## Screening crystals of space group C2/m for a target band gap

Which of 11 crystals of space group C2/m has a band gap of 4.2 eV, to within 0.1 eV? Each candidate is calculated in turn with HSE06@PBE in GPAW 26.7.0. The geometries come from an earlier relaxation with rev-vdW-DF2. The mean atomic mass of each candidate is already known and is listed below.

```
candidate	mean atomic mass (u)
Pb2TeSe	155
BaSn2PbF8	61
CdSn3O4	67
ZnGeO2	43
GeSnBi4S8	92
GaAgBr2Cl2	68
Sn3SeS2	83
GaTlBr2Cl2	84
BiI	168
CdSnI2Br2	107
AlB3N4	14
```

Candidates are picked using a trend seen in earlier results for crystals of space group C2/m, where a higher mean atomic mass mostly goes with a smaller band gap.

Starting with BiI, the result is 1.0 eV. The result falls short of the target, so a crystal with a lower mean atomic mass is needed. CdSn3O4, with 67 u, gives 1.7 eV. Too low, so ZnGeO2 is chosen next for its lower mean atomic mass of 43 u. Its result is 2.5 eV. Since this lies below the target, the next candidate is AlB3N4, with a lower mean atomic mass of 14 u. It gives 4.2 eV. This crystal is therefore the one that was looked for, and no further candidates need checking.